# Data for crystals that contain selenium: locating a given band gap

This section records a search among 10 crystals that contain selenium for one with a band gap of 2.440 eV, with a tolerance of 0.100 eV. Candidates are calculated one after another with HSE06 using the unnamed plane-wave code. The geometries were taken from an earlier relaxation with r2SCAN.

Each candidate is listed below together with its mean atomic mass, which is already known.

| candidate | structure | mean atomic mass (u) |
|---|---|---|
| Cd5Se4S | R3m | 91.0 |
| CdPb2Te2Se | I4/mmm | 143.5 |
| Hg5Se4S | R3m | 135.1 |
| Hg2TeSe | I-42d | 151.9 |
| ZnCdSe2 | Pmn2_1 | 83.9 |
| Li2YSbSe4 | P2/m | 67.6 |
| Sc2Se3 | Immm | 65.4 |
| Al2Ag2TeSe3 | C2 | 79.3 |
| Zn5Se4S | R3m | 67.5 |
| Be4Se3O | P-43m | 36.1 |

The choice is guided by earlier results for crystals that contain selenium: within that group, those with a higher mean atomic mass mostly show a smaller band gap. For Sc2Se3, the first candidate, the band gap comes out at 1.450 eV. The value is too low. A crystal with a lower mean atomic mass is taken next, Be4Se3O (36.1 u), and gives 2.497 eV. Being within the tolerance, this crystal satisfies the search, and no further candidates are examined.